Target shear modulus: 91 GPa, within 3 GPa. Candidates: 12 crystals that contain nitrogen. Calculated one by one, SevenNet-l3i5, SevenNet. Earlier calculations give the formation energy of each candidate. They are listed below.

| candidate | structure | formation energy (eV/atom) |
|---|---|---|
| HfSiGe2N4O2 | P1 | -1.1874 |
| Zr4CrN5 | I4/m | -1.3700 |
| AlGaInN3 | I4mm | -0.2336 |
| Sc2NiGeN4 | P-6m2 | -0.5887 |
| HfMo4N5 | C2/m | -0.5579 |
| Zr3HfTi2N6 | P-3m1 | -1.7116 |
| Ti7NbN8 | C2/m | -1.6744 |
| Zr3CN2 | C2/m | -1.4820 |
| TmN | rock salt | -1.8606 |
| TiRuCN | P4/mmm | -0.1820 |
| TaNb3N4 | P2_1/m | -0.9433 |
| Ti2CrN3 | Immm | -1.2944 |

We pick using a trend seen before in crystals that contain nitrogen. Those with a higher formation energy mostly have a lower shear modulus. The trend is not assumed beyond crystals that contain nitrogen. Began with Sc2NiGeN4, which gives 24 GPa. Under target, so lower formation energy next. Candidate Ti7NbN8, formation energy -1.6744 eV/atom. Result: 134 GPa. From the last two results, a straight line points to a formation energy of about -1.2500 eV/atom. Ran Ti2CrN3 (-1.2944 eV/atom): 89 GPa. That matches the target of 91 GPa. This is the crystal we looked for.